**A crystal with a chosen density of states near the Fermi level from among crystals of space group Pm-3m**

Which of 11 crystals of space group Pm-3m has a density of states near the Fermi level of 0.554 states/eV per atom, within 0.020 states/eV per atom? Calculations with rSCAN in GPAW answer this, one candidate at a time. Earlier calculations provide the volume per atom for every candidate, as collected below.

```
candidate  volume per atom (Å³)
Se                        22.24
Te                        32.37
As                        19.99
YGa6                      28.92
LaB6                      10.18
S                         16.94
Sb                        29.60
Sn                        28.62
YC6                        9.31
YB6                        9.71
In                        28.02
```

For crystals of space group Pm-3m, earlier results suggest a simple guide: a larger volume per atom usually comes with a higher density of states near the Fermi level. The choice of candidates follows this rule.

A first calculation, for YB6, gives 0.116 states/eV per atom. To raise the result, a crystal with a larger volume per atom is chosen, namely Te at 32.37 Å³, and it yields 0.543 states/eV per atom. The value lies within the tolerance, so this is the crystal the search was meant to find.